## Screening aluminium vacancies in crystals that contain oxygen for a target defect formation energy

Which of 11 aluminium vacancies in crystals that contain oxygen has a defect formation energy of 12.40 eV, within 0.20 eV? The candidates were calculated one at a time with PET-OMat-S in UPET 0.3.1 to answer this.

The following table gathers the outward shift of the neighbours of the candidates, taken from earlier calculations.

| candidate | crystal structure | defect | mean outward shift of neighbours (Å) |
|---|---|---|---|
| AlAuO2 | R-3m | Al vacancy, cell of 27 atoms | 0.210 |
| AlSi2O6 | C222 | Al vacancy, cell of 35 atoms | 0.046 |
| Al2GaInO6 | R3 | Al vacancy (site 2 of 2), cell of 39 atoms | 0.211 |
| Al2SiO5 | Pnma | Al vacancy (4-fold site), cell of 31 atoms | 0.100 |
| Al2SnPbO6 | R3 | Al vacancy (site 2 of 2), cell of 39 atoms | 0.235 |
| AlInO3 | C2/m | Al vacancy, cell of 29 atoms | 0.179 |
| YAlO3 | R32 | Al vacancy, cell of 39 atoms | 0.279 |
| BaAlBO3F2 | P-62c | Al vacancy, cell of 47 atoms | 0.278 |
| Al2CuO4 | Imma | Al vacancy (4-fold site), cell of 27 atoms | 0.232 |
| AlGa2InO6 | R3 | Al vacancy, cell of 39 atoms | 0.221 |
| MgAlGaO4 | Imma | Al vacancy, cell of 27 atoms | 0.257 |

Among aluminium vacancies in crystals that contain oxygen, a larger outward shift of the neighbours has mostly gone along with a lower defect formation energy in earlier results, which served as a guide in this search.

For the Al vacancy in MgAlGaO4, the first candidate, the calculated defect formation energy is 11.50 eV.

To raise the value, the search moves to a smaller outward shift of the neighbours and takes the Al vacancy in Al2CuO4 (0.232 Å), which gives 7.91 eV.

The value for the Al vacancy in Al2CuO4 runs counter to the rule of thumb and moves away from the target, so the outward shift of the neighbours alone does not settle the matter, and the search continues. Being too low, the result leads to the Al vacancy in AlSi2O6, a candidate with a smaller outward shift of the neighbours of 0.046 Å. Its calculation gives 13.27 eV.

The two most recent results, joined by a straight line, point to an outward shift of the neighbours near 0.076 Å, and the Al vacancy in Al2SiO5, with 0.100 Å the closest of those left, gives 12.43 eV.

That matches 12.40 eV within the tolerance, so this crystal is the one being looked for.